The question considered here is which of 14 crystals that contain lead reaches a refractive index of 1.79 to within 0.04. Calculations in Quantum ESPRESSO 7.5 with PBEsol address it, candidate by candidate. Previous calculations have established the band gap of each candidate. The table below presents these values.

```
candidate	structure	band gap (eV)
BaPbF6	R-3m	3.0
Ba2PbO4	Pbam	1.2
ZrTiPb2O6	I4mm	2.2
PbBr2	Pnma	3.0
BaPb3F8	Pm-3m	4.4
Mg3PbSe4	P-43m	1.3
BaTi2PbO6	Fm-3m	1.9
CsPbF3	R3c	3.3
PbF2	rutile	3.6
PbTiO3	Amm2	1.9
Sr3PbTe4	Pm-3m	1.3
ZrTiPb2O6	R3m	2.6
Sr2PbO4	Pbam	1.5
PbF2	fluorite	4.3
```

For crystals that contain lead, previous results suggest that the band gap and the refractive index tend to move in opposite directions: those with a larger band gap mostly have a lower refractive index. This serves as a guide in the present search. The search begins with PbTiO3, for which the calculation gives 2.74. This value is too high, so a crystal with a larger band gap is considered next: PbF2 (fluorite), whose band gap is 4.3 eV. It gives 1.84. A linear estimate from the last two results puts the target near a band gap of 4.4 eV. The closest remaining candidate is BaPb3F8 (4.4 eV), which yields 1.77. The result matches the target of 1.79 within the tolerance, so this crystal is identified as the one sought.